For TiO2 (C2/m), we seek the strain along [010] under uniaxial stress that yields a mean nearest-neighbour distance of 1.881 Å to within 0.001 Å, by means of PBE calculations in VASP 6.6.1. Runs are available exclusively at 0, +1.2, +2.4 and +3.6 %, and no intermediate settings were examined.

The first calculation, at 0 %, gives 1.864 Å. The result to date is too low. It is established that stretching a crystal usually moves its atoms apart, so the search continues with +1.2 %, for which a value of 1.870 Å is obtained. A linear estimate from the two latest runs gives approximately +3.4 %. Running at the nearest available setting, +3.6 %, yields 1.881 Å. The result agrees with 1.881 Å to within the tolerance, so the search ends here, after three runs in total.

The runs described above are listed below in the order in which they were carried out.

| strain (%) | mean nearest-neighbour distance (Å) |
|---|---|
| 0 | 1.864 |
| 1.2 | 1.870 |
| 3.6 | 1.881 |